Using the unnamed code with PBE, we calculate the volume per atom of 13 crystals of space group P-3m1 one at a time until one comes within 0.80 Å³ of 7.06 Å³.

For guidance, the table below gives the known mean atomic mass of every candidate.

```
candidate    mean atomic mass (u)
LiGe2As3                    62.83
BeGe                        40.82
Bi3Sb2                     174.09
Cu5SnO2                     58.55
Fe3Co2                      57.08
Ni3H2                       35.62
Cu                          63.55
Si3Bi2TeSe2                 98.47
Hf3O2                      113.49
Cd2Cu2O                     73.58
K2As3                       60.59
Nb5N                        79.76
Cd4Se                      105.72
```

Among crystals of space group P-3m1, earlier results indicate that the mean atomic mass and the volume per atom tend to rise together. This is used to guide the choice.

Starting with Nb5N, the calculation gives 16.23 Å³. With the result above the target, we try BeGe, whose mean atomic mass of 40.82 u is lower. Its result is 15.24 Å³. Since the result is above the target, the next candidate should have a lower mean atomic mass. We pick Ni3H2 (35.62 u), which gives 7.34 Å³. This crystal fits the target of 7.06 Å³, which ends the search.